Finding the biaxial strain in the (100) plane at which Sn (I4_1/amd) reaches a target Fermi velocity

Here the biaxial strain in the (100) plane is varied until the Fermi velocity of Sn (I4_1/amd) comes to 13.053 ×10⁵ m/s, allowing 0.020 ×10⁵ m/s either way. Each run is an r2SCAN calculation in the unnamed code. Runs can be set up at -0.8, 0, +0.8 and +1.6 %, but not at any setting other than these.

At 0 % the result is 13.210 ×10⁵ m/s. The value is above the target. With only one point the direction is unknown, so I tried −0.8 % next, which gives 13.327 ×10⁵ m/s.

The linear estimate from the last two runs is about +1.07 %. The nearest setting I can use is +0.8 %, and it gives 13.057 ×10⁵ m/s. That is within tolerance of the target, so the search stops here.